# Finding the biaxial strain in the (100) plane that gives TiVO4 (P-42_1m) the wanted in-plane stress

For TiVO4 (P-42_1m), I want to know at which biaxial strain in the (100) plane the in-plane stress equals 4.8 GPa to within 0.8 GPa. I run MACE with MACE-MPA-0 at a series of settings to find out. My runs are restricted to -3, -1.5, +1.5 and +3 %.

At +3 % I get 8.6 GPa. The value so far was too high. Since more stretching needs more tensile stress, I moved to -1.5 %, on the side this points to, and obtained -4.1 GPa. A straight line through the last two runs reaches the target at about +1.7 %. The nearest available setting is +1.5 %, which gives 4.3 GPa. This result lies within the tolerance, and I ended the search at this point.